**Search for the pressure at which BaLiAs (P-6m2) reaches a set lattice parameter a**

The question is at which pressure the lattice parameter a of BaLiAs (P-6m2) reaches 4.486 Å, within 0.003 Å. I answer it with r2SCAN calculations in VASP 6.6.1. The set of settings I can compute is fixed to 0, 0.5, 1 and 1.5 GPa, and no other setting can be checked.

I begin with a run at 0 GPa and obtain 4.522 Å. So far the value is too high. It is known that pressure usually shortens the lattice parameters. I therefore choose 0.5 GPa as the next setting and obtain 4.504 Å. A straight line through the last two runs reaches the target at about 1.00 GPa. The nearest available setting is 1 GPa, which gives 4.487 Å. This is close enough to 4.486 Å, so no further run is needed.